Among 12 films that contain gallium, the one with an electron affinity of 4.32 eV is to be found, to within 0.09 eV. The candidates are calculated one at a time in SIESTA with optB88-vdW. Before these calculations, the crystal structures had been relaxed with PBE.

The table below gives the band gap for each candidate, as obtained in earlier calculations.

```
candidate,crystal structure,film,band gap (eV)
AlGa2SbAs2(11-20),P3m1,6.3 Å,0.40
AlGaInP3(010),Imm2,4.0 Å,1.72
AlGa2As2N(010),Imm2,7.7 Å,0.21
ScAlGaN3(010),Imm2,6.6 Å,1.93
Al2Ga3P5(11-20),R3m,5.8 Å,0.59
AlGa2As3(010),Imm2,6.1 Å,0.46
Ga2SbAs(11-20),R3m,6.4 Å,0.23
GaN(10-10),wurtzite,8.4 Å,1.48
BaLaGaO4(100),I4mm,4.0 Å,2.64
LiGaSe2(11-20),R3m,8.1 Å,1.34
BaGa2As2(010),P2_1/c,20.2 Å,0.67
LiGaS2(110),I-42d,10.0 Å,2.74
```

Among films that contain gallium, a larger band gap has mostly been found together with a smaller electron affinity in earlier results. The search is guided by this rule.

To begin with, the electron affinity of BaGa2As2(010) is calculated. It is 3.57 eV. The value is too low. The next candidate is therefore AlGa2As2N(010), whose band gap of 0.21 eV is smaller, and 4.34 eV is found for it. Since the result is close enough to the target, 4.32 eV, this crystal is taken as the answer.